Which of 13 films that contain tellurium has an electron affinity of 4.132 eV, within 0.050 eV? Candidates are calculated one at a time with PBEsol in VASP.

Earlier calculations give the band gap of each candidate:

| candidate | crystal structure | film | band gap (eV) |
|---|---|---|---|
| HfTeO(11-20) | P3m1 | 3.5 Å | 2.09 |
| Ge3Te2S(010) | Cm | 6.1 Å | 0.45 |
| ZnCd2Te2Se(11-20) | P3m1 | 8.8 Å | 1.40 |
| Hg6Te5Se(010) | Cm | 13.7 Å | 0.22 |
| Ag4TeSe(010) | Pc | 8.7 Å | 0.48 |
| LaCuTeO(100) | P4/nmm | 8.3 Å | 1.14 |
| Ge3SnTe4(010) | Cm | 10.6 Å | 0.38 |
| InAuTe2(11-20) | P3m1 | 9.1 Å | 0.89 |
| CdSiTeC(11-20) | R3m | 7.8 Å | 0.74 |
| SiTe2(110) | I-42d | 6.7 Å | 1.01 |
| MgZnHg3Te5(100) | Imm2 | 9.1 Å | 0.99 |
| NaSbTe2(11-20) | R-3m | 4.4 Å | 1.31 |
| LiGaTe2(11-20) | R3m | 8.7 Å | 1.04 |

Earlier results for films that contain tellurium indicate that those with a larger band gap mostly have a smaller electron affinity, and the search uses this.

Hg6Te5Se(010) comes first and gives 4.647 eV.

Next, with a larger band gap: Ag4TeSe(010) (0.48 eV), giving 4.325 eV.

Linear estimate: band gap of about 0.64 eV. Nearest remaining candidate: CdSiTeC(11-20) (0.74 eV), giving 4.358 eV.

For CdSiTeC(11-20), the result moved the wrong way despite its band gap, so the rule of thumb is not exact. The search goes on. Since the value is too high, the next candidate is InAuTe2(11-20), whose band gap is larger (0.89 eV). Result: 4.208 eV.

A straight line through the last two results puts the target at a band gap of about 0.97 eV. Of the remaining candidates, MgZnHg3Te5(100) comes nearest (0.99 eV) and gives 4.117 eV.

The search stops here, since this crystal matches 4.132 eV.